Aim: among 16 crystals that contain bismuth, find one with a Debye temperature of 135.9 K, within 10.0 K. Candidates are calculated one by one with PET-OMat-S in UPET 0.3.1.

Earlier calculations already provide the volumes per atom of the candidates, shown here:

| candidate | structure | volume per atom (Å³) |
|---|---|---|
| Sr2MgCd3Bi2Sb2 | Cm | 32.31 |
| Al3BiSbP | P3m1 | 27.84 |
| B3BiSbAs | P3m1 | 17.80 |
| Cd2Ge2Bi2AsP | C2 | 30.03 |
| Al2In2BiP3 | Amm2 | 26.30 |
| YPtBi | half-Heusler | 25.59 |
| Cr2BiSb | P-6m2 | 21.76 |
| Fe2RuBiO6 | R3 | 11.97 |
| In2Au2Bi | P3m1 | 25.83 |
| VAl2BiO6 | R3 | 10.62 |
| LiBeBi | P4/nmm | 19.03 |
| NaLaBiI | P4/mmm | 36.39 |
| TaNbBi2 | Imm2 | 23.35 |
| Bi3As | Cm | 32.89 |
| GaNiIrBi | Pmn2_1 | 18.32 |
| CuAgSnBi | Pmm2 | 23.06 |

Earlier results for crystals that contain bismuth show that a larger volume per atom mostly goes with a lower Debye temperature, which guides the choice.

GaNiIrBi comes first. Its Debye temperature is 234.3 K.

The result is too high. Next comes TaNbBi2, whose volume per atom is larger (23.35 Å³). It gives 202.2 K.

A straight line through the last two results puts the target at a volume per atom of about 33.74 Å³. Of those left, Bi3As comes nearest (32.89 Å³) and gives 135.0 K.

This is the crystal that was wanted, and the search ends.